# Candidate search for a given ionisation energy among films that contain carbon

Among 8 films that contain carbon, one with an ionisation energy of 3.140 eV ± 0.200 eV is sought. Each candidate is calculated in turn, using PBE in CP2K 2026.2. All crystal structures come from a prior relaxation with r2SCAN.

The table below lists the band gap of every candidate, taken from earlier calculations.

| candidate | crystal structure | film | band gap (eV) |
|---|---|---|---|
| Rb2PdC2(11-20) | P-3m1 | 5.3 Å | 0.9 |
| MgC2(001) | I4/mmm | 16.9 Å | 2.1 |
| Ag2CO3(001) | P2_1/m | 14.8 Å | 0.8 |
| BaCSNCl(010) | P2_1/m | 4.6 Å | 4.2 |
| Rb2PtC2(11-20) | P-3m1 | 11.0 Å | 0.7 |
| KCSN(010) | Pbcm | 16.4 Å | 4.2 |
| Na2PdC2(11-20) | P-3m1 | 4.5 Å | 1.3 |
| KSrCO3F(11-20) | P-6m2 | 13.1 Å | 3.6 |

For films that contain carbon, earlier results indicate that band gaps and ionisation energies mostly rise together. Candidates are chosen accordingly. First candidate: Rb2PdC2(11-20). Its ionisation energy is 1.524 eV. Below target. Na2PdC2(11-20), whose band gap is larger at 1.3 eV, gives 3.232 eV. This is the crystal that was sought. The search ends.